The question is at which pressure the lattice parameter a of Ba2SrO3 (P-3m1) reaches 3.819 Å, to within 0.003 Å. Calculations with SevenNet at the SevenNet-l3i5 level are used to answer it. Calculations are, however, available only at 0, 1, 2, 3 and 4 GPa, so the answer must be drawn from these settings alone.

At 0 GPa, the calculation yields 3.867 Å. Because pressure usually shortens the lattice parameters, a value that is too high indicates which side of the range to explore. The next run, at 1 GPa, yields 3.850 Å. A linear estimate from the last two points places the target near 2.8 GPa, so the next run is at 3 GPa, the closest setting available. It gives 3.817 Å. This agrees with the target of 3.819 Å to within the tolerance, and the search ends after three runs.